Among 11 crystals that contain cadmium, one with a mean nearest-neighbour distance of 2.5981 Å (tolerance 0.0300 Å) is sought. The mean nearest-neighbour distance is calculated candidate by candidate using SevenNet-l3i5+D3(BJ) in SevenNet 0.13.0.

The candidates are listed below with their mean atomic mass, which is already known.

```
candidate      structure  mean atomic mass (u)
NaLi5CdBr8          Immm                 53.96
Mg6Zn4CdHgO12         P1                 38.01
Cd3Hg3Se5S          P3m1                113.83
ZnCdSe2             P3m1                 83.93
Cd5HgSe6              Cm                103.04
ZnCd2Sn3O6            Cm                 61.86
Cs2CdSe2O6          R-3m                 57.47
Ga2CdSe4             I-4                 81.11
CdHgTeSe             R3m                129.89
BeCd3Te2Se2         P3m1                 94.92
MgCdSe2             P3m1                 73.66
```

In earlier results for crystals that contain cadmium, those with a higher mean atomic mass have mostly had a larger mean nearest-neighbour distance. This trend, which holds for crystals that contain cadmium, is used to guide the choice.

The search starts with Cd3Hg3Se5S, which gives 2.6389 Å. The value is above the target. The next candidate has a lower mean atomic mass: Cd5HgSe6, at 103.04 u, which gives 2.6535 Å. Cd5HgSe6 goes against the expected trend, moving the result away from the target. Other factors besides the mean atomic mass must matter. As the result is too high, the search moves to a lower mean atomic mass, choosing BeCd3Te2Se2 (94.92 u). This gives 2.5770 Å. That matches the target of 2.5981 Å, and the search stops after three runs.